This section seeks, among 12 crystals that contain carbon, a crystal whose elastic constant C33 equals 249.83 GPa to within 20.00 GPa, with each candidate calculated in turn using PBE as implemented in the unnamed plane-wave code.

As a starting point, the table below collects the formation energy of each candidate, as obtained in earlier calculations.

```
candidate           formation energy (eV/atom)
GePb3C2 (I-4m2)                           1.14
LiHgC12 (P6/mmm)                         -0.12
Ga2CO (P3m1)                             -0.46
ScIn3C3 (P6_3/mmc)                        0.53
V2SiC (P4/mmm)                            0.20
Sc2CN (R-3m)                             -1.03
HfNbAlC (P-3m1)                          -0.64
LiZnC12 (P6/mmm)                         -0.05
Ti2Mo2CN (I-4m2)                         -0.60
HfNb3C2N2 (P-6m2)                        -0.96
Si4GeC5 (P3m1)                           -0.13
TiZnSeC (R3m)                            -0.02
```

Among crystals that contain carbon, a higher formation energy has mostly gone together with a lower elastic constant C33 in earlier results, which provides a guide for the search. The first crystal calculated is LiZnC12, which gives 2.32 GPa. With the value too low, the next choice is HfNb3C2N2, which has a lower formation energy of -0.96 eV/atom and gives 593.65 GPa. A straight line through the last two results puts the target at a formation energy of about -0.43 eV/atom. Among the remaining candidates, Ga2CO comes nearest, with -0.46 eV/atom, and it gives 198.93 GPa. A linear estimate from the two latest results gives a formation energy of about -0.52 eV/atom for the target, and Ti2Mo2CN, which at -0.60 eV/atom comes nearest among the remaining crystals, gives 220.48 GPa. The last two results, joined by a straight line, point to a formation energy of about -0.79 eV/atom. The search therefore continues with HfNbAlC, whose formation energy of -0.64 eV/atom is the closest among those left, and obtains 270.08 GPa. Across the five runs carried out, no crystal met the requirement. The guiding rule and the values already obtained indicate that the desired formation energy should lie between -0.64 eV/atom and -0.60 eV/atom, and because none of the untried candidates falls inside these bounds, the search was brought to an end. The nearest value was found for HfNbAlC, namely 270.08 GPa.